Pressure required for a given lattice parameter a of ReCl6 (R-3)

Target: a lattice parameter a of 5.7757 Å for ReCl6 (R-3), within 0.0200 Å. Variable: pressure. Method: rev-vdW-DF2 in VASP 6.6.1. Only the settings 0, 2, 4 and 6 GPa are accessible to the calculations.

Run 1 is made at 0 GPa. Result: 5.9359 Å. 2 GPa is chosen next because the value so far is too high and pressure usually shortens the lattice parameters. It gives 5.7687 Å. This is within the tolerance of the target, and the search stops after two runs.